The target is a strain normal to the plane of -3.99 % for ZnAl2O4 (spinel), to within 0.40 %. Runs with rigid-ion Morse in LAMMPS 22 Jul 2025 at different values of the biaxial strain in the (001) plane are used to locate it. The available settings for this search are -3, -1.5, +1.5 and +3 %, so the answer has to be taken from these alone.

We begin at -1.5 %, which yields 1.98 %. Because a crystal that is stretched in a plane usually gets thinner across it, a result that is too high tells us which side of the range to try next. We therefore choose +3 % and obtain -4.03 %. The search is therefore complete after two runs.